I wanted one of 10 crystals of three elements with a longitudinal speed of sound of 5.911 km/s, within 0.100 km/s. The candidates were calculated one by one with PET-OMat-S in UPET.

For each candidate, the volume per atom is already available from earlier calculations:

| candidate | volume per atom (Å³) |
|---|---|
| InB2Sb3 (Imm2) | 23.11 |
| Mn2Co3Pt2 (I4/mmm) | 12.22 |
| ZrSi5N8 (I-4) | 10.74 |
| Ge2PbC3 (P3m1) | 14.34 |
| SiGeSn3 (Pm) | 30.48 |
| CoNiB2 (P4/mmm) | 7.79 |
| Nb3W2Mo2 (Fmm2) | 16.92 |
| Al2CoNi (P4/mmm) | 11.85 |
| BaCuSn3 (I4mm) | 27.58 |
| Al8Sn3C3 (C2/m) | 17.98 |

Earlier results for crystals of three elements show that a larger volume per atom mostly goes with a lower longitudinal speed of sound, so that's a useful guide for picking the next candidate. First up: SiGeSn3, with a longitudinal speed of sound of 4.002 km/s. Too low. Moving to a smaller volume per atom, the next candidate is InB2Sb3 (23.11 Å³), which gives 4.413 km/s. Too low means going to a smaller volume per atom. For Nb3W2Mo2 (volume per atom 16.92 Å³) the result is 5.210 km/s. A straight-line fit to the last two points suggests a volume per atom of about 11.48 Å³. That makes Al2CoNi (11.85 Å³) the best remaining pick, and it comes out at 6.472 km/s. Going by a straight line through the last two results, the target sits at roughly 14.10 Å³ in volume per atom. Next is Ge2PbC3 (14.34 Å³), the closest match left, at 5.857 km/s. It's within the tolerance, so this is the one. Total: five runs.